Which of 8 crystals of space group P3m1 has an elastic constant C44 of 10 GPa, within 1 GPa? To answer this, the candidates are calculated one at a time with CHGNet 0.3.0 in the chgnet package.

The table below lists the mean nearest-neighbour distance of each candidate. These values come from earlier calculations.

| candidate | mean nearest-neighbour distance (Å) |
|---|---|
| Ga3SbAs2 | 2.53 |
| ZnSiN2 | 1.80 |
| InAlN2 | 1.97 |
| Si2Sn | 2.50 |
| Cd5CoO6 | 2.16 |
| MgCdCo4O6 | 2.01 |
| MgCoO2 | 2.00 |
| Al2BAs3 | 2.29 |

Earlier results for crystals of space group P3m1 show that those with a larger mean nearest-neighbour distance mostly have a lower elastic constant C44. This guides the choice.

First, Ga3SbAs2 is calculated. The result is 6 GPa. The result is too low. The next candidate is Si2Sn, with a smaller mean nearest-neighbour distance of 2.50 Å. It gives 10 GPa. This crystal is the one sought. The search took two runs.